Finding the strain along [001] under uniaxial stress that gives Cs2MgH2F2 (I4/mmm) a chosen volume per atom

For Cs2MgH2F2 (I4/mmm), what strain along [001] under uniaxial stress gives a volume per atom of 18.575 Å³ within 0.040 Å³? Calculations with PBEsol, done in ABINIT, will tell us. Runs were not possible at arbitrary settings. We could use -3, -1.5, 0, +1.5 and +3 % and no others.

Our first calculation is at −1.5 %. The result is 18.357 Å³. The result so far is too low. Since stretching a crystal usually gives it more volume, the next setting should lie on the side that corrects this, so we ran +1.5 %, which gave 18.765 Å³.

Drawing a straight line through the last two results, we expect the target near +0.1 %. We take the closest setting we can, 0 %, and get 18.557 Å³. This meets the target within the tolerance, and the search stops here. All together, three runs were made.